Among 12 crystals that contain zirconium, the task is to identify a crystal whose maximum zone-centre phonon frequency without LO shift equals 571 cm⁻¹ within 10 cm⁻¹. Each candidate in turn is calculated with LDA in CP2K.

The volume per atom of each candidate, known from earlier calculations, is listed in the table below.

```
candidate    structure  volume per atom (Å³)
ZrTiS4            P3m1                 19.63
Zr2TiSnS8         P2/m                 20.20
Zr3N4            I-43d                 15.25
Zr3TiSe8         P-43m                 22.23
ZrTiS4           P-3m1                 19.09
ZrTi2N            Cmmm                 14.31
ZrO2          fluorite                 10.57
ZrCo2      cubic Laves                 12.75
ZrTiPTe2           R3m                 22.21
ZrMoN2           P-6m2                 10.53
ZrTiSi2         P2_1/m                 15.62
ZrC          rock salt                 12.44
```

For crystals that contain zirconium, it is known from earlier results that the volume per atom and the maximum zone-centre phonon frequency without LO shift mostly move in opposite directions: those with a larger volume per atom tend to have a lower maximum zone-centre phonon frequency without LO shift. This served as a guide in choosing.

For ZrTiSi2, the first candidate, the maximum zone-centre phonon frequency without LO shift is 428 cm⁻¹. Since the result lies below the target, the next candidate should have a smaller volume per atom. This is ZrC, with 12.44 Å³, and its calculation gives 452 cm⁻¹. The value falls short of the target, and the search therefore moves to a smaller volume per atom. For ZrMoN2, with a volume per atom of 10.53 Å³, the result is 570 cm⁻¹. Since this lies within the tolerance, the crystal in question is the one sought, and the search stops after three runs.